At which biaxial strain in the (100) plane does the mean nearest-neighbour distance of AlGaAsP (Pmm2) reach 2.3969 Å, within 0.0010 Å? We answer this with SevenNet-l3i5+D3(BJ) calculations in SevenNet 0.13.0. We pick the answer from 0, +0.75, +1.5 and +2.25 %, because those are the only settings we can run.

At +0.75 %, the first calculation yields 2.3889 Å.

So far the result is too low. We know that stretching a crystal usually moves its atoms apart, so the next run uses +1.5 % and gives 2.3967 Å. The run at +1.5 % gives 2.3967 Å and so meets the target of 2.3969 Å.